Which of these 15 crystals that contain aluminium has a density of 4.21 g/cm³, within 0.30 g/cm³? I calculated the density one candidate at a time with PET-OMat-S in UPET.

The candidates, with their mean atomic mass, which is known already:

```
candidate,mean atomic mass (u)
Al2In3Sb3As2 (R3m),91.35
K2NaAlP2 (Ibam),31.69
Al4CoNiPt2 (Amm2),76.96
VAl3O6 (R3),22.79
SrHfAl2O6 (Imm2),41.61
Al3Cu2Sn (Fmm2),54.46
Al2Co5Cu (P3m1),51.52
TaAl (P4/mmm),103.97
Al4Sb3P (Amm2),63.02
AlIr (R-3m),109.60
AlTc2 (I4/mmm),73.66
Hf4Al3 (P6/mmm),113.56
Zn3Al (Cu3Au type),55.78
Li2AlGaO4 (Pmn2_1),21.82
ZnAl2 (CdI2 type),39.78
```

Among crystals that contain aluminium, a higher mean atomic mass has mostly gone with a higher density in earlier results, so the search uses that as a guide.

Starting with Al2Co5Cu, the calculated density is 7.28 g/cm³. The result is above the target, so the next candidate should have a lower mean atomic mass. Li2AlGaO4 has 21.82 u and comes out at 3.41 g/cm³. A straight line through the last two results puts the target at a mean atomic mass of about 27.96 u. Among the remaining candidates, K2NaAlP2 comes nearest, at 31.69 u. It gives 2.04 g/cm³. With K2NaAlP2, the result moved off target despite its mean atomic mass. The search goes on. Being too low, the result pointed to a higher mean atomic mass. SrHfAl2O6 (41.61 u) was calculated next and gave 6.53 g/cm³. The last two results, joined by a straight line, point to a mean atomic mass of about 36.48 u. Among the candidates left, ZnAl2 is nearest, with 39.78 u, and gives 4.11 g/cm³. That matches the target of 4.21 g/cm³, and the search is done after five runs.